Screening films with (101) faces by surface energy

We set out to find which of 13 films with (101) faces has a surface energy of 0.44 J/m², within 0.10 J/m², calculating the surface energy with PBE in GPAW 26.7.0 for one candidate at a time.

As a starting point, the mean nearest-neighbour distance of each candidate, obtained in earlier calculations, is given in the table below.

\begin{tabular}{lrrr}
\hline
candidate & crystal structure & film & mean nearest-neighbour distance (Å) \\
\hline
NaGaSe2(101) & I4/mcm & 4.9 Å & 2.5932 \\
TlCu2Te2(101) & I4/mmm & 7.8 Å & 2.6805 \\
Co2B(101) & I4/mcm & 6.5 Å & 2.0472 \\
ZnIn2Se4(101) & I-42m & 5.2 Å & 2.5501 \\
CrSb2(101) & I4/mcm & 4.3 Å & 2.9190 \\
Al2Cu(101) & I4/mcm & 7.6 Å & 2.5173 \\
SrRh2Ge2(101) & I4/mmm & 7.9 Å & 2.5697 \\
NbNiSi(101) & P4\_2/mmc & 13.2 Å & 2.3695 \\
Ta2Ni(101) & I4/mcm & 9.6 Å & 2.5436 \\
MnGa(101) & P4/mmm & 13.1 Å & 2.6341 \\
In(101) & I4/mmm & 13.8 Å & 3.3433 \\
CoNiSi4(101) & P4/mmm & 12.4 Å & 2.3134 \\
PdSi(101) & P4/nmm & 11.3 Å & 2.4533 \\
\hline
\end{tabular}

Earlier results for films with (101) faces show that those with a larger mean nearest-neighbour distance mostly have a lower surface energy, and this was used to guide the choice of candidates. A first calculation, for MnGa(101), yielded a surface energy of 1.28 J/m². Since the value lay above the target, the next candidate was CrSb2(101), which has a larger mean nearest-neighbour distance of 2.9190 Å, and its calculation returned 0.40 J/m². The search therefore stopped with this crystal as the one being looked for.